The band gap of 10 crystals that contain gallium is not yet known. One with 0.8 eV, within 0.1 eV, is wanted. They are calculated one at a time with revPBE in FLEUR. The structures were relaxed with PBE before these calculations.

The mean atomic mass of each candidate is listed below. These values are already known.

| candidate | mean atomic mass (u) |
|---|---|
| GaIn2Sb3 (P3m1) | 111 |
| Sc2AlGaO6 (R3) | 28 |
| GaNiCuAg (F-43m) | 75 |
| Ga2AgAu (Heusler) | 111 |
| GaAuTe2 (I4/mcm) | 130 |
| Ga3InN4 (P-43m) | 48 |
| GaInCu2O4 (P-3m1) | 47 |
| ScGaN2 (P3m1) | 36 |
| ScGaN2 (Pmmn) | 36 |
| ScAlGaInN4 (Pm) | 39 |

Earlier results on crystals that contain gallium give a trend. Where the mean atomic mass is higher, the band gap is mostly smaller. The choice of candidate follows it. First comes GaNiCuAg, with a band gap of 0.0 eV. This is below the target. A candidate with a lower mean atomic mass is needed, and Ga3InN4 (48 u) is chosen. It gives 0.9 eV. With 0.9 eV, Ga3InN4 meets the target of 0.8 eV.